Goal: a lattice parameter a of 5.621 Å for SrSc2NbO6 (R32), within 0.003 Å, by choice of pressure. The runs are done with PBEsol in the unnamed plane-wave code. Only the settings 0, 1.5, 3, 4.5 and 6 GPa are available for runs.

The first run, at 0 GPa, gives 5.630 Å.

It is known that pressure usually shortens the lattice parameters. The value so far is too high, so the next run uses 1.5 GPa, with a result of 5.614 Å.

The settings 0 GPa and 1.5 GPa are neighbours, and the target of 5.621 Å lies between their results. Neither result is within the tolerance. The closest is 1.5 GPa, with 5.614 Å. A straight line between the two results reaches the target at about 0.8 GPa.